Here we look for a pressure that brings the minimum direct gap of MgTe (P4_2/mnm) to 4.640 eV. The tolerance is 0.006 eV. The runs use GLLB-SC in GPAW. The crystal structures were relaxed beforehand with a different method, r2SCAN. Pick from 0, 0.5, 1 and 1.5 GPa. Those are the only settings we can run.

First run: at 0 GPa, we get 4.517 eV. The first run sat at one end of the settings, and the value was too low. There is nowhere to go but the other way. So the next run uses 1 GPa, which gives 4.603 eV. A straight line through the last two runs reaches the target at about 1.43 GPa. The nearest available setting is 1.5 GPa. It gives 4.639 eV. That falls within the tolerance. We are done after three runs.